The question addressed here is which biaxial strain in the (0001) plane brings the density of InBP2 (R3m) to 4.434 g/cm³, to within 0.010 g/cm³, and it is answered by a series of LDA calculations with CP2K. Runs are available at -3.6, -2.4, -1.2 and 0 % and at no other setting.

The first run, at -1.2 %, gives 4.514 g/cm³.
As the current result is too high and stretching a crystal usually lowers its density, the search continues on the side this indicates, with 0 %. That run gives 4.436 g/cm³.
The result therefore agrees with the target of 4.434 g/cm³ within the tolerance, and no further runs are needed.